For Ga5As3P2 (Cm), the strain along [100] under uniaxial stress is sought at which the minimum direct gap equals 0.531 eV, within 0.020 eV. Calculations with PBEsol, carried out in Quantum ESPRESSO, provide the answer. The available settings are restricted to 0, +1.5, +3 and +4.5 %, and no intermediate values can be computed.

At 0 %, the starting point, the result is 0.922 eV. The next run uses +3 % and gives 0.669 eV. It was chosen because the first run, at a setting at one end of the range, had given a value that was too high, which left only settings on one side. A straight line through the last two runs reaches the target at about +4.6 %. The nearest available setting is +4.5 %, which gives 0.527 eV. This result agrees with the target of 0.531 eV within the tolerance, and the search ends after three runs.